We have 14 films that contain aluminium and want one whose ionisation energy is 5.39 eV, give or take 0.10 eV. The ionisation energy is calculated with r2SCAN+D3(BJ)-ATM in the unnamed plane-wave code, one candidate at a time.

From previous calculations we know the band gap for every candidate. Here they are:

| candidate | crystal structure | film | band gap (eV) |
|---|---|---|---|
| ZnAlPS(11-20) | R3m | 13.4 Å | 2.165 |
| Al2SiGeO7(010) | Cm | 11.8 Å | 3.702 |
| Al2GaInN4(100) | I-4 | 11.4 Å | 0.627 |
| TaAlO4(001) | C2/m | 18.4 Å | 4.349 |
| AlCuSe2(110) | I-42d | 8.0 Å | 1.696 |
| K2NaAlF6(110) | Fm-3m | 5.7 Å | 6.335 |
| ScAlN2(110) | P4/mmm | 10.7 Å | 1.732 |
| AlGa4InN6(010) | Cm | 14.7 Å | 2.123 |
| AlGa2As3(100) | Imm2 | 8.0 Å | 1.352 |
| LaAlO3(11-20) | R-3c | 10.7 Å | 4.259 |
| AlGa3As2P2(010) | Cm | 7.9 Å | 1.426 |
| ZnAlNO(100) | Pca2_1 | 13.7 Å | 2.185 |
| AlGaInP3(11-20) | P3m1 | 7.9 Å | 1.657 |
| Sc3AlN4(11-20) | R-3m | 7.7 Å | 0.550 |

In earlier results for films that contain aluminium, those with a larger band gap have tended to show a higher ionisation energy, and we use that to choose the next candidate.

We began with Al2SiGeO7(010), whose ionisation energy comes out at 7.39 eV. The value is too high, so we went for AlGa2As3(100), which has a smaller band gap of 1.352 eV. It gives 5.36 eV. This is the one we were looking for, found after two runs.